Calculations with PBEsol in GPAW 26.7.0 are used to find the pressure at which the band gap of PbTe (rock salt) comes to 0.511 eV, within 0.010 eV. The available runs cover 0, 0.5, 1 and 2 GPa and nothing in between.

Starting from 0 GPa, the calculation gives 0.592 eV. The search began at one boundary of the settings, where the value proved too high. Moving to the only side left, it tries 1 GPa and finds 0.542 eV. Drawing a straight line through the last two points puts the target near 1.62 GPa. The closest setting we can use is 2 GPa, and it yields 0.494 eV. None of the settings works. The target of 0.511 eV lies between the values from 1 GPa and 2 GPa, adjacent settings that both fall outside the tolerance. Of these, 2 GPa is closer, with 0.494 eV. Interpolating linearly, the target corresponds to about 1.65 GPa.